### Strain along [001] under uniaxial stress as a route to a target band gap in HfSnO4 (Cmmm)

This search looks for the strain along [001] under uniaxial stress at which the band gap of HfSnO4 (Cmmm) equals 4.674 eV, to within 0.005 eV. All runs are done with PBE0@PBE in GPAW 26.7.0. The crystal structures were relaxed beforehand with PBE. The search is limited to the settings -1, -0.5, 0, +0.5 and +1 %, since runs are possible there and nowhere else.

A first run at 0 % gives 4.649 eV. The value is too low. With only one run the direction is unknown, so the next run is at +1 %. It gives 4.595 eV.

A linear estimate from the last two runs points to about -0.46 %. The closest setting on offer is -0.5 %. It gives 4.675 eV. This meets the target. At -0.5 % the value is 4.675 eV, close enough to 4.674 eV. It took three runs.